### Search over pressure for a target minimum direct gap in K2S (antifluorite)

Calculations with PBEsol in Quantum ESPRESSO 7.5 determine at which pressure the minimum direct gap of K2S (antifluorite) comes to 2.604 eV within 0.040 eV. The available settings are limited to 0, 1.5, 3 and 6 GPa.

We start at 6 GPa and obtain 3.340 eV. Because the first run already sits at the end of the available range and its result is too high, the search continues on the one remaining side with 1.5 GPa, which yields 2.836 eV. A linear estimate from the last two runs places the target near −0.6 GPa. We run the closest available setting, 0 GPa, and obtain 2.610 eV. This satisfies the tolerance, and the search concludes.

The following table collects every run from this section, in the order of execution.

```
pressure (GPa)	minimum direct gap (eV)
6	3.340
1.5	2.836
0	2.610
```